### Matching a desired ionisation energy within a set of films with (110) faces that contain oxygen

This search goes through 12 films with (110) faces that contain oxygen to find one with an ionisation energy of 5.19 eV within 0.10 eV. The calculations use PBE in VASP, one crystal at a time. These calculations start from structures that had previously been relaxed with PBEsol. Previous calculations have established the band gap of each candidate. These values are collected here.

```
candidate	crystal structure	film	band gap (eV)
Cu4SeO(110)	P-43m	6.6 Å	0.61
Mg2CdO3(110)	I4/mmm	4.4 Å	1.42
Mg3Zn2O5(110)	I4/mmm	4.2 Å	2.15
MgZnO2(110)	–	8 Å, Zn at the surface	1.29
TaBiO4(110)	I4_1/amd	10.5 Å	3.12
SiGeO4(110)	C222_1	10.0 Å	3.79
Sc2Si2O7(110)	C2/m	15.2 Å	4.12
Mg2P2O7(110)	C2/m	5.0 Å	4.58
ZrO2(110)	I4_1/amd	5.7 Å	3.94
HfSiO4(110)	I4_1/amd	9.3 Å	4.51
Zn2SO(110)	P4/mmm	9.5 Å	0.62
MgV2O6(110)	C2/m	13.0 Å	2.23
```

The choice of candidates is guided by earlier results for films with (110) faces that contain oxygen, in which a larger band gap mostly came with a higher ionisation energy. A first calculation, for ZrO2(110), yields 6.66 eV. The result lies above the target. We therefore move to a smaller band gap and calculate MgV2O6(110) (2.23 eV), which yields 7.46 eV. Contrary to the rule of thumb, MgV2O6(110) lies further from the target than before. So the band gap does not decide alone, and we go on. To bring the value down, we go to a smaller band gap. The candidate Cu4SeO(110), at 0.61 eV, gives 5.13 eV. It matches the target of 5.19 eV within the tolerance, and the search stops after three runs.